# Selection of a crystal with a chosen minimum direct gap from crystals that contain selenium

The goal is a crystal with a minimum direct gap of 0.558 eV, within 0.030 eV, from among 16 crystals that contain selenium. Each candidate is computed separately using LDA in FLEUR MaX-R8.1. The crystal structures were relaxed beforehand with r2SCAN+rVV10. For all candidates, the mean atomic mass is known in advance. The values are as follows.

```
candidate          mean atomic mass (u)
WMoTeSe3 (P-3m1)                  107.4
Sc2Ge2Se5 (P-3m1)                  70.0
GeSnSe2 (Pmn2_1)                   87.3
Ge2Bi2Se5 (P-3m1)                 106.5
PbSe (Cmcm)                       143.1
SnSe (Pnma)                        98.8
SnPbSeS (P-6m2)                   109.2
SnPbSe2 (Amm2)                    121.0
Pb4Te2SeS (Pm)                    149.4
Sn2SeS (Pmc2_1)                    87.1
Ga2SeS (P-6m2)                     62.6
MoSe2 (P6_3/mmc)                   84.6
Mo2Te3Se (P3m1)                   108.9
Ge4TeSe2S (Pm)                     76.0
MoTeSe (P6_3mc)                   100.8
Pb2TeSe (Pmn2_1)                  155.2
```

The choice is guided by earlier results for crystals that contain selenium. In these, a higher mean atomic mass mostly accompanies a smaller minimum direct gap.

1. Starting with SnPbSe2, the result is 0.449 eV.
2. Since the value is too low, the search moves to a lower mean atomic mass. SnPbSeS, with 109.2 u, gives 0.546 eV.

The result matches the target of 0.558 eV within the tolerance. This crystal is the one looked for.